Search for a target maximum zone-centre phonon frequency without LO shift among crystals of space group Pmm2 that contain arsenic

Among 11 crystals of space group Pmm2 that contain arsenic, the one with a maximum zone-centre phonon frequency without LO shift of 381 cm⁻¹, within 8 cm⁻¹, is sought. Candidates are calculated one after another with r2SCAN, using the unnamed code.

The mean nearest-neighbour distance of each candidate, known from earlier calculations, is listed in the following table.

<table>
<tr><th>candidate</th><th>mean nearest-neighbour distance (Å)</th></tr>
<tr><td>GaIn5AsP5</td><td>2.53</td></tr>
<tr><td>GaIn3As4</td><td>2.55</td></tr>
<tr><td>AlGaSbAs</td><td>2.53</td></tr>
<tr><td>In6Sb3AsP2</td><td>2.69</td></tr>
<tr><td>Ga2In2AsP3</td><td>2.44</td></tr>
<tr><td>In3As2P</td><td>2.60</td></tr>
<tr><td>Al3InAsP3</td><td>2.41</td></tr>
<tr><td>Al3GaAsP3</td><td>2.38</td></tr>
<tr><td>Al3InAs4</td><td>2.48</td></tr>
<tr><td>Ga2In2Bi3As</td><td>2.72</td></tr>
<tr><td>AlTlAsP</td><td>2.47</td></tr>
</table>

Previous results for crystals of space group Pmm2 that contain arsenic show mean nearest-neighbour distance and maximum zone-centre phonon frequency without LO shift varying in opposite directions in most cases, those with a larger mean nearest-neighbour distance having a lower maximum zone-centre phonon frequency without LO shift. This was used to direct the search. The first calculation, for AlTlAsP, yields a maximum zone-centre phonon frequency without LO shift of 400 cm⁻¹. The value exceeds the target. The next candidate therefore has a larger mean nearest-neighbour distance: GaIn5AsP5, at 2.53 Å, which gives 343 cm⁻¹. From the last two results, a linear estimate gives a mean nearest-neighbour distance of roughly 2.49 Å. The nearest remaining candidate, Al3InAs4, has 2.48 Å and gives 378 cm⁻¹. This crystal is therefore the one sought.